For ZrCo2 (cubic Laves) we set out to find the biaxial strain in the (001) plane at which its density reaches 8.80 g/cm³, within 0.01 g/cm³, by calculation with PBEsol in VASP 6.6.1. The set of settings we were able to run comprises 0, +0.5, +1 and +1.5 % and nothing else.

We began at 0 % and obtained 8.84 g/cm³. Since stretching a crystal usually lowers its density, and the value found so far was too high, the search shifted to +1 %, where the result was 8.75 g/cm³. Following a straight line through the previous two results, we expected to meet the target at about +0.44 %. The closest available setting, +0.5 %, gave 8.80 g/cm³. This lies within the tolerance, so the search ended here after three runs.